This part of the data set asks at which share of Si replaced by Ge the maximum zone-centre vibration frequency of Si (diamond) reaches 388 cm⁻¹, within 9 cm⁻¹. The answer comes from calculations with r2SCAN in VASP. The settings covered by the runs are 0, 25, 62.5, 87.5 and 100 %. No other settings can be checked with this data.

A first run is made at 62.5 %. It gives 412 cm⁻¹.

The result lies above the target. To learn which way to go, a second run is made at 87.5 %, giving 390 cm⁻¹. That lies close enough to the target of 388 cm⁻¹, so no further runs are needed.